## Tuning the volume per atom of RbCl (rock salt) by share of Cl replaced by F

I want to know at what share of Cl replaced by F the volume per atom of RbCl (rock salt) comes to 28.050 Å³, within 0.700 Å³, and I determine this from PBEsol+D3 calculations run in SIESTA. Runs are available only at 0, 25, 50, 75 and 100 %.

A first calculation at 100 % yields 21.515 Å³.

I began at one end of the available settings. The value was too low, so the only settings left to try were on one side, and I continued with 50 %. It gave 29.442 Å³.

Since the target falls between the values at 50 % and 100 %, I chose 75 %, which lies between them, and got 25.952 Å³.

Conclusion: no available setting gives 28.050 Å³ within tolerance. The results for 50 % and 75 %, which sit next to each other, fall on either side of it. 50 % comes closest with 29.442 Å³. Interpolating linearly between the two, I expect the target at about 60 %.